**Control of lattice parameter c in HfWN2 (P-6m2) by pressure**

This section searches for the pressure that gives HfWN2 (P-6m2) a lattice parameter c of 5.599 Å, with a tolerance of 0.003 Å. All runs use SevenNet-0, as implemented in SevenNet. Calculations are available only at 0, 2, 4 and 8 GPa.

A first calculation at 4 GPa gives 5.585 Å. Given that pressure usually shortens the lattice parameters and that the present value is too low, the next run uses 2 GPa. Its result is 5.601 Å. This run is within the tolerance, and the search concludes after two runs.